At which pressure does ThLi2N2 (P-3) reach a density of 7.0 g/cm³, within 0.1 g/cm³? This is determined by calculations with r2SCAN in the unnamed code. The permitted settings are 0, 3, 6 and 9 GPa. No other values can be requested.

Starting value: 7.5 g/cm³ at 9 GPa. 3 GPa is chosen next. The value so far is too high, and pressure raises the density. The run with 3 GPa gives 7.2 g/cm³. A linear estimate based on the last two runs gives -1.0 GPa. The closest available setting is 0 GPa. It yields 7.0 g/cm³. This is within the tolerance, and the search ends.